With r2SCAN in GPAW, 10 crystals that contain lithium are calculated one at a time until a maximum zone-centre phonon frequency without LO shift within 4.0 cm⁻¹ of 328.1 cm⁻¹ is found.

Values of volume per atom from earlier calculations are given for all candidates in the table below.

```
candidate    structure  volume per atom (Å³)
Cs2LiLuCl6       Fm-3m                28.179
Li2Ga2TeSe3         C2                24.964
LiCdAg2        Heusler                17.439
LiAu         CsCl type                14.989
Li2InPb        Heusler                20.723
LiGa2Ir        Heusler                13.721
LiBiSe2           P4mm                25.372
LiPd           WC type                13.858
LiZn2Ir        Heusler                13.363
NaLi2Pb        Heusler                21.368
```

Earlier results for crystals that contain lithium show that those with a larger volume per atom mostly have a lower maximum zone-centre phonon frequency without LO shift. This guides the choice of candidates. The search starts with LiBiSe2, which gives 202.0 cm⁻¹. Too low. Moving to a smaller volume per atom, the search takes LiPd, whose volume per atom is 13.858 Å³, and obtains 401.6 cm⁻¹. Estimate (straight line through the last two results): volume per atom about 18.098 Å³. Nearest remaining: LiCdAg2 (17.439 Å³). Result: 299.3 cm⁻¹. Linear estimate from the last two results: a volume per atom of about 16.431 Å³. The closest candidate left is LiAu, at 14.989 Å³, which gives 329.6 cm⁻¹. The crystal sought has thus been found, and the search is complete.